**Strain along [010] under uniaxial stress as a means of setting the volume per atom of Pd2Pt4Si2Ge (Immm)**

The aim is to identify the strain along [010] under uniaxial stress for which Pd2Pt4Si2Ge (Immm) exhibits a volume per atom of 16.26 Å³ within 0.01 Å³. The calculations employ PBE as implemented in CP2K. In the present work, only the settings -1.5, 0, +1.5 and +3 % were accessible to calculation.

At -1.5 %, the first result is 16.22 Å³.
The value obtained so far is too low. Since stretching a crystal usually gives it more volume, the next run used 0 %, which gave 16.26 Å³.
This falls within the tolerance, and the search is accordingly concluded.